## Finding a chosen elastic constant C13 in one of the crystals of space group P-6m2

The task is to find a crystal with an elastic constant C13 of 97.67 GPa, within 5.00 GPa, among 15 crystals of space group P-6m2. Calculations run one by one with PET-OMat-S in UPET 0.3.1. The mean nearest-neighbour distance of each candidate is known from earlier calculations. The table below lists them.

| candidate | mean nearest-neighbour distance (Å) |
|---|---|
| ZrTa4N5 | 2.23 |
| Ti2MoSiC2 | 2.21 |
| W3Mo2N5 | 2.18 |
| AlAgAu4 | 2.71 |
| Pd3Ge2 | 2.58 |
| InCu2Sn | 2.62 |
| RbTl6Au4 | 3.05 |
| Tl3BrCl2 | 3.29 |
| TiTa2Nb2N5 | 2.22 |
| Ca3Te2Se | 3.12 |
| TiW2CN2 | 2.17 |
| Cr4AlSnC2 | 2.18 |
| Ni2SeS | 2.42 |
| Al6CuRu | 2.51 |
| V3Mn3Pb2 | 2.53 |

Known trend for crystals of space group P-6m2: as mean nearest-neighbour distance rises, elastic constant C13 mostly falls. The choice of candidates follows this.

1. The search starts with ZrTa4N5, which gives 149.13 GPa.
2. Too high. So the next pick has a larger mean nearest-neighbour distance. V3Mn3Pb2, with 2.53 Å, gives 67.65 GPa.
3. Linear estimate from the last two results: mean nearest-neighbour distance of about 2.42 Å. Nearest remaining candidate: Ni2SeS, 2.42 Å. Result: 95.60 GPa.

This is the crystal that was looked for. The search ends here.